**Locating a crystal with a specified ionisation energy among films with (100) faces**

To find a crystal among 10 films with (100) faces with an ionisation energy of 7.7 eV, within 0.1 eV, the candidates were calculated one by one with LDA, using GPAW.

Earlier calculations had provided the band gap for every candidate. These values are given in the following table.

| candidate | crystal structure | film | band gap (eV) |
|---|---|---|---|
| CuAsS(100) | Pnma | 5.6 Å | 0.34 |
| KAuCl4(100) | I4/mcm | 10.6 Å | 1.42 |
| GaInSb2(100) | Pmn2_1 | 4.4 Å | 1.24 |
| Li2Bi2Se3S(100) | Imm2 | 8.4 Å | 0.64 |
| Zn3SeS2(100) | Imm2 | 7.6 Å | 2.26 |
| Ga3Sb2As(100) | I-4m2 | 8.4 Å | 0.43 |
| MgZnF4(100) | Cmmm | 12.9 Å | 4.47 |
| Bi2Se3(100) | Pnma | 11.6 Å | 0.88 |
| Li2LuCl5(100) | I4/m | 8.1 Å | 3.43 |
| MgGeN2(100) | Pna2_1 | 8.2 Å | 1.41 |

In selecting candidates, I relied on the trend found earlier for films with (100) faces: those with a larger band gap mostly showed a higher ionisation energy.

The calculation for MgGeN2(100), the first candidate, gave 5.1 eV. The value fell short of the target, and Li2LuCl5(100), whose band gap of 3.43 eV was larger, was calculated next. It gave 7.7 eV. This crystal met the target within the tolerance, which concluded the search after two runs.